Sought among 8 crystals of space group Im-3m: a shear modulus of 102.30 GPa, within 0.30 GPa. Candidates are calculated one at a time with rigid-ion Morse in LAMMPS.

Each candidate's mean nearest-neighbour distance is already known from earlier calculations:

| candidate | mean nearest-neighbour distance (Å) |
|---|---|
| BaCa3Ti4O12 | 2.1020 |
| Ba4ZrSn3O12 | 2.2331 |
| BaSr3Sn4O12 | 2.2087 |
| Ba3SrSn4O12 | 2.2251 |
| Ba3CaTi4O12 | 2.1458 |
| Ba4TiSn3O12 | 2.1994 |
| Sr4ZrTi3O12 | 2.1234 |
| Ba3SrZr4O12 | 2.2663 |

Previous results for crystals of space group Im-3m mostly pair a larger mean nearest-neighbour distance with a higher shear modulus, and candidates are chosen accordingly.

BaSr3Sn4O12 first. Its shear modulus comes out as 91.07 GPa.

Since the target is undershot, the next candidate is Ba3SrZr4O12, whose mean nearest-neighbour distance is larger at 2.2663 Å, and it returns 102.33 GPa.

This crystal is the one looked for, and the search ends here.